Which of 14 crystals of three elements has a minimum direct gap of 1.108 eV, within 0.080 eV? The minimum direct gap is calculated for one candidate at a time with HSE03 in VASP 6.6.1. The geometries come from a prior relaxation with r2SCAN+D3(BJ), a method other than the one used for the properties.

The table gives the known mean atomic mass of all candidates.

```
candidate	mean atomic mass (u)
Bi3SbTe6 (R3m)	151
WMo3S8 (Imm2)	61
BiSbTe3 (R3m)	143
Ga4SeS3 (Cm)	57
HfTiS4 (P2/m)	59
Bi4Te3S3 (R3m)	131
HfTeSe (P2_1/m)	128
GaInSe2 (P-3m1)	86
Cu2WS4 (I-42m)	63
Au5HI4 (I4/mmm)	149
AlB7P8 (Pmm2)	22
Au5HBr4 (I4/mmm)	131
AlB7N8 (Pmm2)	13
AlB7Sb8 (Pmm2)	67
```

The choice of candidates is guided by a trend seen in earlier results for crystals of three elements: where the mean atomic mass is higher, the minimum direct gap is mostly smaller.

Starting with Bi4Te3S3, the calculated minimum direct gap is 0.624 eV. The value is too low. We move to a lower mean atomic mass and take HfTeSe (128 u), which gives 0.423 eV. This runs against the rule of thumb: the result for HfTeSe lies further from the target. The mean atomic mass is therefore not the only thing that matters, and the search proceeds. Since the value is too low, the next crystal should have a lower mean atomic mass. The choice is GaInSe2, at 86 u, and it yields 1.151 eV. This crystal is the one that was looked for, so the search ends here.